### Which biaxial strain in the (0001) plane brings BaMnO3 (R3m) to the wanted mean nearest-neighbour distance?

We calculate the mean nearest-neighbour distance of BaMnO3 (R3m) with r2SCAN in VASP at several values of the biaxial strain in the (0001) plane, and stop when it reaches 2.1131 Å within 0.0020 Å. At present the workflow accepts just the settings 0, +1.5, +3 and +4.5 %.

At 0 %, the first calculation yields 2.0877 Å. The current value is too low, and stretching a crystal usually moves its atoms apart. The next run therefore uses +1.5 % and returns 2.1010 Å. By a linear estimate, the target lies at about +2.9 %. The run at +3 %, the nearest available setting, gives 2.1122 Å. The result matches 2.1131 Å within the tolerance, and the search stops after three runs.